Target: a volume per atom of 14.41 Å³ within 0.60 Å³. Candidates: 10 crystals of space group P2/m. Calculations: r2SCAN+rVV10, VASP 6.6.1, one at a time. Known in advance, the mean atomic mass of every candidate:

```
candidate,mean atomic mass (u)
ZrHfTe2S2,98.2
CaGa2C2,40.7
Sb4Te3Se3,110.7
ZrHfSe4,97.6
PtSnSe2S2,89.3
TaPtS4,84.0
VPtS4,62.4
HfPdTe4,132.6
TlCu7O4,59.4
TaPtTe2S2,115.9
```

For crystals of space group P2/m, earlier results indicate that mean atomic mass and volume per atom mostly rise together: a higher mean atomic mass usually means a larger volume per atom. The next candidate is picked on this basis.

Starting with HfPdTe4, the volume per atom comes out as 28.53 Å³. Since the last result is too high, the next candidate has a lower mean atomic mass: TlCu7O4, at 59.4 u, giving 14.23 Å³. This meets the target of 14.41 Å³, so the search ends with this crystal.